## Selecting among crystals of space group Cm by density of states near the Fermi level

The aim is to find, among 10 crystals of space group Cm, one whose density of states near the Fermi level equals 0.332 states/eV per atom within 0.010 states/eV per atom. Candidates are calculated one at a time with PBEsol, using SIESTA 5.4.2. All structures used here were relaxed beforehand with r2SCAN.

The table below gives the known mean atomic mass for every candidate.

| candidate | mean atomic mass (u) |
|---|---|
| ZrW3Si5 | 87 |
| Ta2Nb2CN3 | 75 |
| Ga2InAsN2 | 60 |
| AlB3AsN3 | 22 |
| TiW3Si5 | 82 |
| Al2GaAuSb4 | 101 |
| VMo2Si5Ge | 51 |
| AlB3SbN3 | 28 |
| Ti3CrCN3 | 31 |
| In4Ag5Sn | 112 |

Earlier results for crystals of space group Cm show that those with a higher mean atomic mass mostly have a higher density of states near the Fermi level. This guides the choice of candidates.

The first candidate is TiW3Si5, with a calculated density of states near the Fermi level of 0.221 states/eV per atom.

This is below the target, so a crystal with a higher mean atomic mass is next: In4Ag5Sn, with 112 u. It gives 0.336 states/eV per atom.

This matches the target of 0.332 states/eV per atom, so the search ends with this crystal.